# Selecting a crystal by elastic constant C12 from crystals that contain thallium

The goal is an elastic constant C12 of 15.65 GPa, with a tolerance of 2.00 GPa. We go through 11 crystals that contain thallium one at a time and calculate the elastic constant C12 with PET-MAD-S 1.6 in UPET. From earlier calculations, the formation energy of every candidate is already known:

```
candidate,formation energy (eV/atom)
Na2TlBC2 (P-6m2),1.068
TlAgSe2 (I-42d),-0.256
AlGa3TlP5 (R3m),-0.396
Li2AlTl (Heusler),-0.144
LiIn2TlC2 (P-6m2),0.315
La2MgTlAg4 (P4/mmm),-0.272
CsTlI2 (P-3m1),-1.370
Sr2TlAsI2 (P-6m2),-1.388
CsTlF2 (P4/mmm),-2.340
TlCl (CsCl type),-1.202
NaIn2TlC2 (P-6m2),0.759
```

For crystals that contain thallium, earlier results indicate that the formation energy and the elastic constant C12 mostly rise together. The search therefore picks candidates by their formation energy.

1. For the first candidate, AlGa3TlP5, the calculation yields an elastic constant C12 of 44.02 GPa.
2. The result lies above the target. We move to a lower formation energy and take TlCl (−1.202 eV/atom), which yields 15.58 GPa.

That identifies the crystal in question, which ends the search after two runs.